# TaNbCN (P3m1): adjusting biaxial strain in the (10-10) plane to obtain a required density

The density of TaNbCN (P3m1) is to be brought to 8.98 g/cm³, within 0.01 g/cm³, by adjusting the biaxial strain in the (10-10) plane. All runs use revPBE in SIESTA 5.4.2. Calculations are available only at the following settings: -3.6, -2.4, -1.2 and 0 %.

The search begins at -3.6 %, which gives 9.12 g/cm³. At this stage the result is too high. It is known that stretching a crystal usually lowers its density. The search therefore moves to -2.4 %, where the value is 9.07 g/cm³. The straight line through the previous two results meets the target at about -0.2 %. Taking the nearest available setting, 0 %, the value obtained is 8.98 g/cm³. This meets the target within the tolerance. The search concludes after three runs.